The question addressed here is what shear strain between [100] and [001] gives BaTiO3 (P4mm) a band gap of 1.935 eV, to within 0.003 eV. Each step is a calculation with WC, carried out in SIESTA 5.4.2. Geometry relaxation was done separately with r2SCAN, and the resulting structures were used as they stood. The available settings are limited to 0, +1.8, +3.6 and +5.4 %.

Starting at 0 %, the value obtained is 1.742 eV.

An undershoot at the very first run, which used the outermost setting, leaves a single direction open. Moving one step in that direction, to +3.6 %, gives 1.926 eV.

Still short of the target, though heading the right way. Continuing to +5.4 % gives 1.934 eV.

The result falls within the tolerance, which completes the search.